We need the biaxial strain in the (0001) plane that brings the strain normal to the plane of NbMoTeSe3 (P3m1) to -0.32 %, within 0.07 %. Runs are made with PBE+D3(BJ) in VASP. We can run at -1.6, -0.8, +0.8 and +1.6 % and at no other setting.

First run, at -1.6 %: 0.76 %. Current result: too high. From physics, a crystal that is stretched in a plane usually gets thinner across it. So the search moves to +0.8 %. Result: -0.34 %.

The target was -0.32 %. This result is within the tolerance, so the search stops. By interpolation, the setting for exactly -0.32 % is about +0.756 %.